Which of the sheets that contain bismuth has the wanted electron affinity

Question: which of 9 sheets that contain bismuth has an electron affinity of 4.273 eV, within 0.050 eV? The electron affinity is calculated with LDA in GPAW 26.7.0, one candidate at a time. All calculations use structures relaxed earlier with r2SCAN+D3(BJ). From earlier calculations, the candidates have the following band gaps:

| candidate | form | band gap (eV) |
|---|---|---|
| Bi2Se3 | 3 layers | 0.38 |
| SrBiS2F | 2 layers | 0.57 |
| Bi2S3 | 3 layers | 0.63 |
| BiSbTe3 | single layer | 0.73 |
| Bi2Sb4Te9 | single layer | 0.73 |
| BiSbSe3 | 2 layers | 0.34 |
| BiI3 | single layer | 2.45 |
| BiBr3 | 2 layers | 2.72 |
| BiSb3Se6 | single layer | 0.52 |

For sheets that contain bismuth, a larger band gap has mostly gone with a smaller electron affinity in earlier results, and the choice follows this.

For Bi2S3, the first candidate, the electron affinity is 5.656 eV.

To lower the result, the next crystal has a larger band gap: BiBr3, 2.72 eV, giving 4.266 eV.

The search is over: this is the crystal sought. Total: two runs.